The density of TiO2 (Pnma) should come to 3.95 g/cm³, within 0.01 g/cm³. I searched for the biaxial strain in the (100) plane that does this, using r2SCAN in the unnamed plane-wave code. We can only run it at -1.2, 0, +1.2 and +2.4 %.

I began with a run at 0 %. It came out at 3.90 g/cm³. So far the value is too low. Since stretching a crystal usually lowers its density, the next setting should be −1.2 %. It gives 3.95 g/cm³. This lies within the tolerance of the target. The search took two runs.